Which of 13 crystals of space group Cc has an effective electron mass of 0.29 mₑ, within 0.02 mₑ? We calculate the effective electron mass for one candidate at a time with PBE in VASP. Each candidate's band gap has been calculated before, and the values are gathered here.

```
candidate  band gap (eV)
SrLiB3S6           2.889
SiCO4              6.473
SiSnN2O            2.186
Au2PbS3            0.351
B3SbP2             0.893
Cd3TeSeS           0.538
GaCuSeS            0.353
SiGeSnS6           1.665
AlGaInP3           1.563
Mg2GeSnO6          1.974
SiO2               5.546
YInTe3             0.618
HfGeN2O            3.340
```

The choice is guided by earlier results for crystals of space group Cc: those whose band gap is larger mostly have an effective electron mass that is larger.

Our first calculation, for SiGeSnS6, yields 0.57 mₑ. Since the result is above the target, the next candidate should have a smaller band gap. We pick Cd3TeSeS (0.538 eV), which gives 0.07 mₑ. The last two results, joined by a straight line, suggest a band gap of about 1.034 eV. The closest remaining match is B3SbP2, with 0.893 eV, giving 0.30 mₑ. It therefore matches the target of 0.29 mₑ, and the search is complete.